**Locating the share of Hf replaced by Nb at which HfB2 (P6/mmm) reaches the wanted longitudinal speed of sound**

At which share of Hf replaced by Nb does the longitudinal speed of sound of HfB2 (P6/mmm) come to 7.27 km/s, within 0.09 km/s? We answer this with PBEsol runs in VASP. We can run the calculations only at 0, 25, 50, 75 and 100 %.

We start at 50 % and get 8.07 km/s. That is too high, and one run does not show which way to go. A second run at 100 % gives 9.16 km/s. From the last two runs a straight line gives roughly 13 %. We take 25 % as the nearest setting. Result: 7.60 km/s. A straight line through the last two runs reaches the target at about 9 %. The nearest available setting is 0 %, and it gives 7.32 km/s. The value is close enough to 7.27 km/s, so the search closes after four runs.